For Si2N2O (Cmc2_1), the pressure is varied until the entropy at 298 K is within 0.02 J/(K·mol of atoms) of 10.91 J/(K·mol of atoms). The runs use PET-OMAD-S in UPET 0.3.1. The available settings are limited to 0, 4, 8 and 12 GPa.

A first run at 0 GPa yields 10.96 J/(K·mol of atoms). The first run used the setting at one end of the range. Its value was too high. Only settings on one side are left, so 8 GPa is next. It gives 10.47 J/(K·mol of atoms). Runs at 0 GPa and 8 GPa lie on either side of the target, so 4 GPa is tried in between, giving 10.92 J/(K·mol of atoms). This is within the tolerance, and the search ends here.